Question: at which biaxial strain in its plane does the mean nearest-neighbour distance of Nb3SnSe2S6 (single layer) reach 2.5623 Å, within 0.0010 Å? Calculations with MACE-MPA-0 in MACE answer it. Calculations can be done at 0, +1.5, +3 and +6 % and at no other settings.

First run at 0 %: 2.5349 Å.

The value so far is too low. Since stretching a crystal usually moves its atoms apart, the next run uses +1.5 %, which gives 2.5421 Å.

From the last two runs, a straight line points to about +5.7 %. Running at the nearest setting, +6 %, gives 2.5628 Å.

That is close enough to the target of 2.5623 Å, and the search stops after three runs.

The table lists every run from this page in the order it was made.

```
strain (%)	mean nearest-neighbour distance (Å)
0	2.5349
1.5	2.5421
6	2.5628
```